Among 10 films with (010) faces that contain antimony, a crystal with a surface energy within 0.02 J/m² of 0.60 J/m² is sought. Each candidate is calculated in turn with PET-OMAD-S, using UPET 0.3.1.

Values of the mean nearest-neighbour distance for all candidates were available from earlier calculations and are collected below.

```
candidate         crystal structure    film  mean nearest-neighbour distance (Å)
Ga3SbAs2(010)                  Imm2  12.6 Å                                 2.48
ReSb4(010)                      P-1   6.5 Å                                 2.62
FeSbS(010)                   P2_1/c   5.8 Å                                 2.26
Al3SbPN(010)                     Cm   3.6 Å                                 2.03
BiSb3Te4Se2(010)                 Cm   4.2 Å                                 2.70
Ga3Sb2As(010)                  Imm2  12.9 Å                                 2.52
In2AuSb3(010)                  Imm2  20.9 Å                                 2.72
Al3SbAs2(010)                  Imm2  12.5 Å                                 2.49
AlIn2Sb2As(010)                Imm2  19.8 Å                                 2.62
Al2InSb3(010)                  Imm2   6.7 Å                                 2.68
```

Earlier results for films with (010) faces that contain antimony show that those with a larger mean nearest-neighbour distance mostly have a lower surface energy. This trend guides the choice of candidates. For the first candidate, Al3SbAs2(010), the surface energy comes out as 0.79 J/m². This is too high, so a crystal with a larger mean nearest-neighbour distance is next: Al2InSb3(010), with a mean nearest-neighbour distance of 2.68 Å. It gives 0.60 J/m². This crystal meets the target of 0.60 J/m² within the tolerance, and the search stops.